Which of 10 crystals of space group Cm reaches a maximum zone-centre phonon frequency without LO shift of 423 cm⁻¹, within 30 cm⁻¹? To answer this, I computed the maximum zone-centre phonon frequency without LO shift of one candidate at a time with PBE in VASP.

Table 1 lists the bulk modulus of each candidate, taken from earlier calculations.

| candidate | bulk modulus (GPa) |
|---|---|
| VMoH | 217.24 |
| AlGaInP3 | 72.38 |
| Zn3CdSeS3 | 61.23 |
| Ga4SbAsP2 | 61.91 |
| InP2N3 | 98.99 |
| ZrHfPb2O6 | 123.81 |
| In3SbAsP | 46.79 |
| Al3SbAsP | 64.52 |
| Ga3SbAsP | 58.03 |
| Si5SnC6 | 194.24 |

Among crystals of space group Cm, a higher bulk modulus has in earlier calculations mostly gone together with a higher maximum zone-centre phonon frequency without LO shift, and I relied on this to choose the next candidate. The search opened with InP2N3, which yielded 955 cm⁻¹. With the result too high, I selected In3SbAsP, which has a lower bulk modulus of 46.79 GPa. It yielded 288 cm⁻¹. A straight line through the last two results puts the target at a bulk modulus of about 57.36 GPa. Of the remaining candidates, Ga3SbAsP comes closest, at 58.03 GPa, and it gave 333 cm⁻¹. A linear estimate from the last two results places the target near a bulk modulus of 80.51 GPa. The nearest remaining candidate is AlGaInP3, with 72.38 GPa, which gave 412 cm⁻¹. This crystal is therefore the one I was looking for.